Calculations with PBE in GPAW 26.7.0 are used to identify which of 11 films with (11-20) faces reaches an electron affinity of 3.9 eV, within 0.1 eV, by taking the candidates one at a time.

The mean nearest-neighbour distance of every candidate is already known from earlier calculations, as the following table shows.

\begin{tabular}{lrrr}
\hline
candidate & crystal structure & film & mean nearest-neighbour distance (Å) \\
\hline
Cd2TeSe(11-20) & P3m1 & 6.8 Å & 2.674 \\
Si2GeC(11-20) & P3m1 & 7.1 Å & 2.004 \\
NaYS2(11-20) & R-3m & 4.0 Å & 2.612 \\
Si5C(11-20) & P3m1 & 3.6 Å & 2.045 \\
Cs2GaAgCl6(11-20) & P-3m1 & 7.4 Å & 2.603 \\
SnGeSiC(11-20) & R3m & 7.5 Å & 2.065 \\
CsRbI2(11-20) & R-3m & 8.1 Å & 3.730 \\
TiInAs2(11-20) & P3m1 & 6.3 Å & 2.552 \\
CsGeBr3(11-20) & R3m & 8.0 Å & 2.773 \\
Ga2InSbAs2(11-20) & P3m1 & 8.6 Å & 2.548 \\
ZnGeN2(11-20) & P3m1 & 8.0 Å & 1.876 \\
\hline
\end{tabular}

In earlier results for films with (11-20) faces, a larger mean nearest-neighbour distance has mostly been accompanied by a smaller electron affinity. We use this trend to decide which of the candidates to examine.

1. Taking CsRbI2(11-20) first, we obtain 1.8 eV.
2. Because the last value is too low, the next candidate should have a smaller mean nearest-neighbour distance. NaYS2(11-20), at 2.612 Å, is chosen and yields 2.5 eV.
3. Being below the target, the result points toward a smaller mean nearest-neighbour distance, so we calculate ZnGeN2(11-20) (1.876 Å) and find 5.1 eV.
4. A linear estimate from the last two results places the target at a mean nearest-neighbour distance of roughly 2.216 Å. Among those left, SnGeSiC(11-20), with 2.065 Å, is nearest, and its result is 4.3 eV.
5. Because the last value is too high, the next candidate should have a larger mean nearest-neighbour distance. Ga2InSbAs2(11-20), at 2.548 Å, is chosen and yields 3.9 eV.

With that, the search is over, since this crystal matches the target within the tolerance after five runs.